For Zr4Hf4C3N5 (Cm), we look for the shear strain between [100] and [010] at which the mean nearest-neighbour distance comes to 2.2376 Å, allowing 0.0020 Å either way. We use PBEsol in the unnamed plane-wave code for each calculation. We can only run the calculations at the following settings: 0, +1.8, +3.6 and +5.4 %. Values in between are not available.

Our first run is at +5.4 %. It gives 2.2208 Å.

Here is what we know so far: the first run used the end of the range, and its value is too low. The remaining settings all lie on one side of it. Trying +1.8 % next, we get 2.2548 Å.

A linear estimate based on the last two runs points to about +3.6 %. At +3.6 %, the nearest available setting, the result is 2.2386 Å.

Good, that lies within the tolerance of the target value. The search ends here.